The task is to find, among 9 crystals of three elements, one with a Young's modulus of 200.23 GPa to within 7.00 GPa. I run PET-OMat-S in UPET for one candidate after another.

Earlier calculations provide the volume per atom for all candidates, as follows.

| candidate | volume per atom (Å³) |
|---|---|
| Mg2SnO4 (spinel) | 11.643 |
| CoNi5Cu2 (Pm) | 11.003 |
| Mn2TeSe (P3m1) | 28.960 |
| Li6Si2B (P-62m) | 13.115 |
| Ni2AuSn (P4/mmm) | 14.843 |
| Cu3BrCl2 (Immm) | 17.582 |
| Co8NiMo (P3m1) | 11.377 |
| LuSc2N3 (P-3m1) | 12.166 |
| LiCdCu6 (P4/mmm) | 12.969 |

For crystals of three elements, earlier results link a larger volume per atom to a lower value of Young's modulus in most cases. I pick candidates with this in mind.

For Cu3BrCl2, the first candidate, the Young's modulus comes out as 29.34 GPa. That is too low, so I take a crystal with a smaller volume per atom next: CoNi5Cu2, whose volume per atom is 11.003 Å³. It gives 215.18 GPa. A straight line through the last two results puts the target at a volume per atom of about 11.532 Å³. Of the candidates left, Mg2SnO4 comes nearest, with 11.643 Å³, and it gives 203.45 GPa. With this crystal the search is complete after three runs.